The goal is to find the biaxial strain in the (100) plane at which the density of BiSBr (Pnma) comes to 6.86 g/cm³, give or take 0.02 g/cm³. The tool for this is PBE+D3(BJ), run in VASP. Runs were possible at a fixed set of values, namely -3, -1.5, 0, +1.5 and +3 %.

We start at 0 %. The result is 6.63 g/cm³.
So far the value is too low. Physics tells us that stretching a crystal usually lowers its density. That points the search toward -1.5 %. The run there gives 6.75 g/cm³.
A straight line through the last two runs reaches the target at about -2.9 %. The nearest available setting is -3 %, which gives 6.87 g/cm³.
It lies within the tolerance of the target. No further run is needed.